We sought the biaxial strain in the (001) plane at which the band gap of GeSnSeS (Pmc2_1) reaches 1.240 eV to within 0.030 eV, using HSE06@PBE calculations in GPAW. Structural relaxation had been performed separately, using rev-vdW-DF2, before the properties were calculated. Runs are available at -2, -1, 0, +1 and +2 % and at no other settings.

An initial calculation at +1 % returned 1.073 eV. With the value too low and only one run available, the direction was uncertain, so a second calculation was carried out at -1 %. It gave 0.830 eV. The last two results, joined by a straight line, point to about +2.4 %. A calculation at the nearest available setting, +2 %, gave 1.226 eV. The result is within the tolerance, and no further runs were needed. In total the search took three runs.